A target in-plane stress of −0.35 GPa for NaN3 (R-3m), within 0.07 GPa, is approached by varying the biaxial strain in the (0001) plane, with each run computed using r2SCAN in GPAW 26.7.0. No settings other than -1.6, -0.8, +0.8 and +1.6 % were available for the calculations.

A value of 0.34 GPa results from the initial calculation at +0.8 %. The current value was too high. Given that more stretching needs more tensile stress, a run at −0.8 % was carried out, and −0.36 GPa was found. The target of −0.35 GPa is thus met within the tolerance, and no further runs were required.